# Screening crystals that contain gold for a target volume per atom

Here the candidates are 13 crystals that contain gold, and the target is a volume per atom of 9.97 Å³ within 0.50 Å³. We compute it with MACE-MPA-0 in MACE for one crystal at a time.

The mean atomic mass is already known for every candidate and is listed below.

```json
[
  {"candidate": "AlAu (CsCl type)", "mean atomic mass (u)": 111.98},
  {"candidate": "NaSc2AuO4 (C2/m)", "mean atomic mass (u)": 46.73},
  {"candidate": "Li2NiAuO4 (I-4m2)", "mean atomic mass (u)": 41.69},
  {"candidate": "In2Au2SnSb (P-4m2)", "mean atomic mass (u)": 144.01},
  {"candidate": "Ni2AgAu (P2/m)", "mean atomic mass (u)": 105.56},
  {"candidate": "SrCaAu4O8 (I-4)", "mean atomic mass (u)": 74.54},
  {"candidate": "Hf4Al6CuAu (C2/m)", "mean atomic mass (u)": 94.70},
  {"candidate": "MgZnNiAu (P4/mmm)", "mean atomic mass (u)": 86.34},
  {"candidate": "Cu3AuSn4 (P-3m1)", "mean atomic mass (u)": 107.81},
  {"candidate": "Zn4CdAu2Pt (R-3m)", "mean atomic mass (u)": 120.37},
  {"candidate": "Ta2AuPd (Pmmm)", "mean atomic mass (u)": 166.32},
  {"candidate": "AuSbTe2 (R-3m)", "mean atomic mass (u)": 143.48},
  {"candidate": "InAuPdSn (P3m1)", "mean atomic mass (u)": 134.23}
]
```

Among crystals that contain gold, a higher mean atomic mass has so far mostly gone with a larger volume per atom. This guides the choice of the next candidate.

For AlAu, the first crystal we calculate, the volume per atom is 16.67 Å³.

The value exceeds the target. Next is NaSc2AuO4, with a lower mean atomic mass, namely 46.73 u. The calculation gives 14.38 Å³.

The value exceeds the target, so Li2NiAuO4, with a lower mean atomic mass of 41.69 u, comes next and gives 9.86 Å³.

This is the crystal that meets the target of 9.97 Å³, so the search is complete.